We look among 10 crystals that contain germanium for one with a minimum direct gap of 2.9 eV, within 0.1 eV. The candidates are calculated one after the other with r2SCAN, using the unnamed plane-wave code. Previous calculations provide the volume per atom of each candidate, and the table below gathers them together.

| candidate | structure | volume per atom (Å³) |
|---|---|---|
| Hf2GeN4 | P-3m1 | 13.697 |
| In2GeTe | I-42d | 32.755 |
| Mg2GeSnS6 | R3 | 20.051 |
| Al2SiGeO7 | Cm | 10.427 |
| Zn2SiGeSb4 | I-4 | 27.959 |
| SiGe2Sn | Pmn2_1 | 24.724 |
| SiGe7 | P3m1 | 22.403 |
| GeSn3O8 | P312 | 22.183 |
| GeBi2Te2Se2 | Imm2 | 32.067 |
| ZnBeGe2N4 | I-4 | 10.235 |

For crystals that contain germanium, previous results indicate that the minimum direct gap is mostly smaller where the volume per atom is larger. The search makes use of this when choosing the next crystal.

1. The first candidate is Hf2GeN4, whose minimum direct gap comes out as 0.9 eV.
2. Since the value falls short of the target, the next candidate should have a smaller volume per atom. This is ZnBeGe2N4, at 10.235 Å³, which yields 2.9 eV.

The result fits the target, so this is the crystal in question. In all, two runs were made.